Our task concerns LaN (rock salt). We look for the strain along [001] under uniaxial stress at which its uniaxial stress is -2.67 GPa, within 0.50 GPa. The calculations use LDA and run in CP2K. Only the following settings can be chosen for a run: -2.4, -1.2, +1.2 and +2.4 %.

Let us start with +1.2 %. The result is 2.20 GPa. The current value is too high. Here the physics helps, since more stretching needs more tensile stress. The next setting is therefore -2.4 %. It gives -5.43 GPa. Let us use a straight line through the last two results. It suggests about -1.1 %. The closest setting we can run is -1.2 %. The result there is -2.35 GPa. This is within the tolerance. So the search stops here.